# The pressure at which Ge (diamond) reaches a given mean nearest-neighbour distance

Using PET-MAD-S 1.6 in UPET, we look for the pressure that gives Ge (diamond) a mean nearest-neighbour distance of 2.456 Å, within 0.001 Å. Only a discrete set of settings can be examined here, namely 0, 0.5, 1 and 2 GPa.

We begin at 1 GPa and obtain 2.450 Å. The value so far is too low. Since pressure usually brings the atoms closer together, the next setting lies on the side that corrects this, and it is 0 GPa. It gives 2.463 Å. By a linear estimate from the two latest runs the target lies at about 0.54 GPa, so the next run is made at 0.5 GPa, the nearest setting available. It gives 2.456 Å. This is close enough to the target, and no further run is needed.